## Searching crystals that contain aluminium for a given minimum direct gap

We're looking among 13 crystals that contain aluminium for one with a minimum direct gap of 1.248 eV, to within 0.200 eV. We work through them one by one, using LDA in Quantum ESPRESSO. All structures had already been relaxed with PBEsol before these calculations. Here's the mean atomic mass of each candidate, which we already know:

```
candidate      structure  mean atomic mass (u)
ScAlMgO4             R3m                    23
AlAs                Pa-3                    51
Sc3AlInN5           I4mm                    35
Al4Ga4SbAs7           Pm                    65
AlBN2             Pmc2_1                    16
Al4AsP3            P-4m2                    34
K2NaAlF6           Fm-3m                    24
AlN          zinc blende                    20
Al2GaSbP2           P3m1                    51
AlGa3In2N6          P3m1                    46
Al4GaInN6           P3m1                    31
Al2SeS            Pmn2_1                    41
Al2GaBN4             I-4                    24
```

In crystals that contain aluminium, the trend from earlier results is that the minimum direct gap is mostly smaller where the mean atomic mass is higher. We'll let that guide the choice.

First up is Al2GaBN4: 3.024 eV.

Too high. Next is Sc3AlInN5, whose mean atomic mass is higher at 35 u, and it gives 0.260 eV.

The linear estimate from the last two results says mean atomic mass should be about 31 u. We take Al4GaInN6, with 31 u, the closest left, and get 1.450 eV.

A linear estimate from the last two runs points to a mean atomic mass of around 32 u. So next is Al4AsP3, at 34 u, and the result is 1.368 eV.

So the search stops here: this crystal is the one, found after four runs.